### Picking a crystal from crystals of space group I-42m that contain selenium by its minimum direct gap

Goal: find which of 9 crystals of space group I-42m that contain selenium comes to a minimum direct gap of 2.29 eV, within 0.07 eV. I ran PBEsol in VASP, one candidate after another. The table below gives the volume per atom of each candidate, taken from earlier calculations.

```
candidate   volume per atom (Å³)
MgAl2Se4                   24.73
ZnCu2SiSe4                 20.81
AlCd2AuSe4                 25.99
Zn2InAgSe4                 24.75
CdCu2SiSe4                 22.00
Rb2ScInSe4                 29.34
BaNa2SiSe4                 27.40
LiAlCd2Se4                 25.53
Cs2GaInSe4                 31.29
```

In earlier results for crystals of space group I-42m that contain selenium, the minimum direct gap is mostly larger when the volume per atom is larger. This trend guides the choice.

For LiAlCd2Se4, the first one I calculated, the minimum direct gap is 1.62 eV.

Too low. I moved to BaNa2SiSe4, whose volume per atom is larger at 27.40 Å³, and got 2.17 eV.

Since the result is below the target, I picked Rb2ScInSe4, with a larger volume per atom of 29.34 Å³. Its result is 2.24 eV.

This crystal is the match, and the search is finished after three runs.